**Finding the biaxial strain in the (001) plane at which CoPt2 (I4/mmm) reaches a wanted density**

We look for the biaxial strain in the (001) plane at which CoPt2 (I4/mmm) has a density of 17.26 g/cm³ (to within 0.02 g/cm³), using MACE-MPA-0 in MACE 0.3.16. Runs can be performed at -1, 0, +1 and +2 %, but not at any intermediate setting.

A first run at 0 % gives 17.39 g/cm³. Because stretching a crystal usually lowers its density, a value that is too high points toward +2 %. That run gives 17.13 g/cm³. Fitting a straight line to the last two runs gives about +1.0 %. Running at +1 %, the nearest setting, yields 17.26 g/cm³. This lies within the tolerance, which completes the search.